Matching a wanted band gap within crystals of space group R-3m

Which of 10 crystals of space group R-3m has a band gap of 3.642 eV, within 0.100 eV? We answer this one candidate at a time. Each calculation uses rev-vdW-DF2 in VASP.

Earlier calculations give the formation energy of each candidate. The table lists these values.

```
candidate    formation energy (eV/atom)
PdBr2                             -0.38
BaSnCl4                           -1.94
La2GeI2                           -1.49
GePbI2F2                          -1.31
YHf2B6                            -0.90
PtSbTe3                           -0.19
P2Te2S                             0.06
FeCl2                             -0.84
Ga2Te2Se                          -0.22
Hf2CdGeCl12                       -1.57
```

For crystals of space group R-3m, formation energies and band gaps mostly move in opposite directions in earlier results. So a higher formation energy points to a smaller band gap. The choice follows this rule. We start with FeCl2. The result is 0.000 eV. The result lies below the target. So we move to a lower formation energy. BaSnCl4, with -1.94 eV/atom, gives 3.619 eV. This crystal fits. The search is complete after two runs.